Goal: find, among 13 films with (010) faces, a crystal whose electron affinity is within 0.09 eV of 1.84 eV. The electron affinity of each candidate is calculated separately with RPBE in VASP. The geometries come from a prior relaxation with PBEsol. The candidates and their band gaps, as obtained in earlier calculations, are as follows.

\begin{tabular}{lrrr}
\hline
candidate & crystal structure & film & band gap (eV) \\
\hline
YTaO4(010) & P2\_1/c & 7.4 Å & 3.61 \\
Ge2SeS(010) & Cm & 3.8 Å & 1.08 \\
Rb2S(010) & Pnma & 10.1 Å & 1.47 \\
PbF2(010) & Pnma & 3.9 Å & 4.56 \\
Ba2LaTaO6(010) & C2/m & 12.1 Å & 2.32 \\
InAlN2(010) & Pmc2\_1 & 17.3 Å & 1.07 \\
TaAlO4(010) & C2/c & 10.0 Å & 3.25 \\
HfO2(010) & P2\_1/c & 7.8 Å & 1.74 \\
Pb6SeS5(010) & C2/m & 18.9 Å & 0.16 \\
Mg3ZnO4(010) & C2/m & 7.5 Å & 1.39 \\
CaH2(010) & Pnma & 3.5 Å & 3.48 \\
Ta3N5(010) & Cmcm & 10.2 Å & 1.35 \\
Lu3InN4(010) & C2/m & 8.3 Å & 0.37 \\
\hline
\end{tabular}

Among films with (010) faces, a larger band gap has mostly gone with a smaller electron affinity in earlier results, and the search uses this as a guide.

The search begins with Lu3InN4(010), which gives 2.89 eV. The result exceeds the target. Moving to a larger band gap, we take HfO2(010) (1.74 eV), which gives 1.81 eV. This is the crystal the search was looking for.